Calculations with PET-OMat-S in UPET 0.3.1 are used to find the pressure at which the lattice parameter a of CdTe (zinc blende) comes to 6.549 Å, within 0.010 Å. Calculations can be run only at the settings 0, 1.5, 3 and 4.5 GPa, so the answer has to be taken from among these values.

The search starts at 0 GPa, with a result of 6.627 Å. Here the value is too high, and pressure usually shortens the lattice parameters. This points to 3 GPa as the next setting, which yields 6.467 Å.

A linear estimate from the last two results places the target near 1.5 GPa, so the next run is at 1.5 GPa, the closest setting. It gives 6.542 Å. The result lies within the tolerance, and the search stops here.